# Selection of a crystal with a required maximum zone-centre phonon frequency without LO shift from crystals that contain antimony

This entry records the search for a crystal, among 8 crystals that contain antimony, with a maximum zone-centre phonon frequency without LO shift of 182 cm⁻¹, within 20 cm⁻¹. The maximum zone-centre phonon frequency without LO shift is calculated with LDA in VASP, one candidate at a time.

The following table lists the mean nearest-neighbour distance of the candidates, taken from previous calculations.

| candidate | structure | mean nearest-neighbour distance (Å) |
|---|---|---|
| GaBSbP | P3m1 | 2.1347 |
| Al2BiSb | R3m | 2.6747 |
| TaSbO5 | Pm | 1.9133 |
| Al3Sb2As | I-4m2 | 2.5645 |
| Sr3SbN | Pm-3m | 2.7533 |
| AlGaSbAs | R3m | 2.4875 |
| AlSbAsP | R3m | 2.4618 |
| BaCa2Sb2 | P-3m1 | 3.1793 |

For crystals that contain antimony, previous results show a tendency for the maximum zone-centre phonon frequency without LO shift to be lower where the mean nearest-neighbour distance is larger. This is used to guide the search.

1. AlGaSbAs is taken as the starting candidate, and its maximum zone-centre phonon frequency without LO shift is found to be 329 cm⁻¹.
2. That is too high, so the next candidate has a larger mean nearest-neighbour distance: Sr3SbN, at 2.7533 Å. It gives 252 cm⁻¹.
3. With the value too high, BaCa2Sb2 is chosen next for its larger mean nearest-neighbour distance of 3.1793 Å. The calculation returns 188 cm⁻¹.

The search ends with BaCa2Sb2, which gives 188 cm⁻¹ and thus lies within the tolerance. In all, three runs were made.